**Fermi velocity across crystals of space group R-3m that contain silver: a screening study**

Using PBE in GPAW 26.7.0, candidates from 8 crystals of space group R-3m that contain silver are calculated one after another to find a Fermi velocity of 3.4 ×10⁵ m/s, within 0.3 ×10⁵ m/s.

For each candidate, the mean nearest-neighbour distance is already known from earlier calculations:

```
candidate  mean nearest-neighbour distance (Å)
CoAg                                      2.71
LiAg                                      2.81
AgRu                                      2.75
AgIr                                      2.76
AgPt                                      2.82
AlAgTe2                                   2.89
AgAu                                      2.93
FeAg                                      2.75
```

Guiding the choice is a trend seen in earlier results for crystals of space group R-3m that contain silver, where a larger mean nearest-neighbour distance mostly goes with a higher Fermi velocity.

1. For FeAg, the first candidate, the Fermi velocity comes out as 3.8 ×10⁵ m/s.
2. With the result too high, CoAg is chosen for its smaller mean nearest-neighbour distance of 2.71 Å. It yields 3.6 ×10⁵ m/s.

Here the search stops, since this crystal meets the target within the tolerance.